### Searching crystals that contain sulfur for a target density

Which of the 13 crystals that contain sulfur reaches a density of 4.52 g/cm³, within 0.10 g/cm³, follows from calculations with rVV10 in the unnamed plane-wave code, run for one candidate at a time. The candidates and their known mean atomic masses are as follows.

```
candidate          mean atomic mass (u)
Ge6Sn2TeSe6S (Cm)                  81.7
ZrSeS (P1)                         67.4
PbSnS2 (Amm2)                      97.5
PbS (rock salt)                   119.6
WMoTeS3 (P2_1/m)                   83.9
TiMoS4 (C2/m)                      45.3
In2SeS (R3m)                       85.2
Y2S3 (P-3m1)                       54.8
GeSb2S4 (R-3m)                     63.5
Ge4TeSeS2 (Pm)                     70.2
BiSbSe2S (P2/m)                   104.1
NbWSe2S2 (Pm)                      83.1
PdS2 (Pbca)                        56.8
```

Among crystals that contain sulfur, a higher mean atomic mass mostly goes with a higher density, according to earlier results. The search uses this to choose candidates. The first result, for NbWSe2S2, is 6.64 g/cm³. The value is too high, so Y2S3, with a lower mean atomic mass of 54.8 u, comes next and gives 3.82 g/cm³. A straight line through the last two results puts the target at a mean atomic mass of about 61.8 u. Among the remaining candidates, GeSb2S4 comes nearest (63.5 u) and gives 4.51 g/cm³. This crystal is the one the search looks for, so the search stops here.